Screening crystals that contain boron by band gap

In this exercise, the band gap of 10 crystals that contain boron is calculated one candidate at a time, using r2SCAN+rVV10 in VASP, until one comes within 0.100 eV of 1.941 eV. Earlier calculations have already provided the mean nearest-neighbour distance for all the candidates, which are listed here.

```
candidate	mean nearest-neighbour distance (Å)
In2B3PN4 (R3m)	1.757
ScB2N3 (Cmcm)	1.567
LaRh3B (Pm-3m)	2.302
GaB2N3 (Fmm2)	1.518
AlB2AsN2 (Cm)	1.606
B3PN2 (R32)	1.529
AlBAs2 (P-6m2)	2.179
InBN2 (C2/m)	1.620
Al3GaB2N6 (Cm)	1.641
InBAsN (Amm2)	1.726
```

To guide the choice, we rely on earlier results for crystals that contain boron: where the mean nearest-neighbour distance is larger, the band gap is mostly smaller.

Our first candidate, AlBAs2, gives 0.451 eV.

The result is below the target, so we move to a crystal with a smaller mean nearest-neighbour distance. We choose In2B3PN4 (1.757 Å), which gives 0.000 eV.

This result for In2B3PN4 goes against the rule of thumb, moving away from the target. The mean nearest-neighbour distance is evidently not the only factor, so the search goes on. Since the value is too low, we try B3PN2, whose mean nearest-neighbour distance is smaller at 1.529 Å. The result is 1.988 eV.

The target of 1.941 eV is met within the tolerance, so this is the crystal we wanted.